For Zn2Cd2HgS5 (Cm), the question is at which share of S replaced by Se the formation energy reaches −0.5845 eV/atom, within 0.0010 eV/atom. Calculations with PBE in VASP answer it one run at a time. It helps to keep in mind that the calculations cover just 0, 20, 60, 80 and 100 %, and nothing beyond these settings.

A first calculation at 20 % yields −0.5739 eV/atom. Since the result lies above the target and one run says nothing about the trend, a second run follows at 0 %. The result is −0.5842 eV/atom. With this, the target of −0.5845 eV/atom is met within the tolerance, and no further runs are needed.